Which of 13 crystals of space group Pm that contain phosphorus has a band gap of 2.49 eV, within 0.06 eV? I calculate the band gap candidate by candidate with HSE06@PBE in GPAW. I took the crystal structures from a previous relaxation with r2SCAN.

Known beforehand is the mean atomic mass of each candidate, as listed here:

```
candidate    mean atomic mass (u)
Na2AsPH8O10                  14.5
Ga2SbP                       73.0
Al2Ga4As3P3                  54.2
In4AsP3                      78.4
AlGa4In3P8                   56.1
AlIn7AsP7                    70.2
Al2In2As3P                   67.4
Al4Ga2As3P3                  47.1
Al4AsP3                      34.5
Ga6SbAs2P3                   65.2
B2AsP                        31.9
AlIn3P4                      61.9
Al6Sb3As2P                   59.0
```

Guide for the search: among crystals of space group Pm that contain phosphorus, earlier results show that a higher mean atomic mass mostly comes with a smaller band gap.

1. My first calculation is for Ga2SbP. It gives 0.92 eV.
2. With the result below the target, I go to a lower mean atomic mass and calculate AlGa4In3P8 (56.1 u). It gives 1.80 eV.
3. The linear estimate points to a mean atomic mass of about 42.8 u. I take Al4Ga2As3P3, whose mean atomic mass of 47.1 u is nearest among the remaining ones, and get 1.96 eV.
4. Drawing a straight line through the last two results gives a mean atomic mass of about 17.3 u for the target. Of those left, Na2AsPH8O10 is closest, at 14.5 u. The result is 6.38 eV.
5. Since the result exceeds the target, I choose Al4AsP3, with a higher mean atomic mass of 34.5 u. It yields 2.47 eV.

The result is close enough to 2.49 eV, so this crystal is my answer.